In this protocol the pressure is varied until the shear modulus of TiAlCu2 (Heusler), calculated with PET-OMAD-S in UPET, matches 70 GPa within 1 GPa. Runs are available at 0, 4, 8 and 16 GPa and at no other setting.

Starting at 0 GPa, we obtain 50 GPa.

The extreme setting used in the first run produced a value that was too low, which leaves only one side of the range open. The run with 4 GPa follows and gives 55 GPa.

Drawing a straight line through the two most recent results, we estimate that the target is reached near 16.0 GPa. We therefore run at 16 GPa, the closest available setting, and obtain 70 GPa.

Since this falls inside the tolerance, the search ends, after three runs in total.